Searching among crystals that contain magnesium for a chosen band gap

The search covers 11 crystals that contain magnesium, with the goal of a band gap of 1.85 eV within 0.10 eV. One candidate at a time is calculated with HSE06@PBE, run in GPAW. The crystal structures used here had been relaxed beforehand with r2SCAN. The table below gives the known mean atomic mass of every candidate.

| candidate | structure | mean atomic mass (u) |
|---|---|---|
| Mg2ZnCdTe4 | Cm | 92 |
| Mg3Se2S | P-3m1 | 44 |
| CaMg2ZnCd2O6 | Cm | 40 |
| Mg4Se3S5 | P1 | 41 |
| CaMgGe4O10 | P1 | 32 |
| MgO | P4_2/mnm | 20 |
| MgBeHgS3 | P3m1 | 55 |
| Mg3Zn2Cd4Se9 | Cm | 76 |
| CsMgBiH6 | P3m1 | 41 |
| Mg2CdHg3Te6 | C2 | 127 |
| MgZnCd2Se4 | Cm | 79 |

Previous work on crystals that contain magnesium indicates that a higher mean atomic mass usually accompanies a smaller band gap. This relation helps decide which candidate to try next. For Mg3Zn2Cd4Se9, the first candidate, the result is 2.04 eV. Since the last result is too high, MgZnCd2Se4 is chosen next for its higher mean atomic mass of 79 u. The calculation gives 1.90 eV. This crystal meets the requirement, and the search is complete after two runs.